Among 12 crystals that contain niobium, I looked for one with a formation energy of -1.14 eV/atom within 0.10 eV/atom, calculating the formation energy with PBEsol in Quantum ESPRESSO for one candidate at a time.

For all candidates the mean atomic mass is available beforehand. I list it in the following table.

\begin{tabular}{lrr}
\hline
candidate & structure & mean atomic mass (u) \\
\hline
Ti3Nb2WN6 & Cmmm & 49.77 \\
NbSe2F & P2\_12\_12\_1 & 67.46 \\
HfNb2MoN4 & Pmm2 & 64.53 \\
NbReW & Cmmm & 154.32 \\
Hf2NbC3 & Immm & 80.99 \\
TaNb2W5 & I4/mmm & 160.75 \\
Nb2GeS & Imm2 & 72.63 \\
Sr2TiNbO6 & P4/mmm & 41.20 \\
KNbO2 & P6\_3/mmc & 41.00 \\
Ti2NbMoO8 & C2/m & 34.38 \\
Ta2Nb3C5 & P-6m2 & 70.07 \\
Hf2TiNbO8 & P-4m2 & 52.15 \\
\hline
\end{tabular}

I chose candidates using a trend seen in earlier results for crystals that contain niobium: those with a higher mean atomic mass mostly also have a higher formation energy. The search opened with Hf2TiNbO8, which yielded -3.15 eV/atom. The value falls short of the target. I therefore chose a candidate with a higher mean atomic mass, namely NbReW (154.32 u), and obtained -0.06 eV/atom. With the result too high, I selected Hf2NbC3, which has a lower mean atomic mass of 80.99 u. It yielded -0.91 eV/atom. A straight line through the last two results puts the target at a mean atomic mass of about 61.15 u. Of the remaining candidates, HfNb2MoN4 comes closest, at 64.53 u, and it gave -1.30 eV/atom. A linear estimate from the last two results places the target near a mean atomic mass of 71.28 u. The nearest remaining candidate is Ta2Nb3C5, with 70.07 u, which gave -0.23 eV/atom. This is too high, so I turned to a crystal with a lower mean atomic mass: NbSe2F, whose mean atomic mass is 67.46 u. It gave -1.14 eV/atom. With this result inside the tolerance, I identified this crystal as the one sought.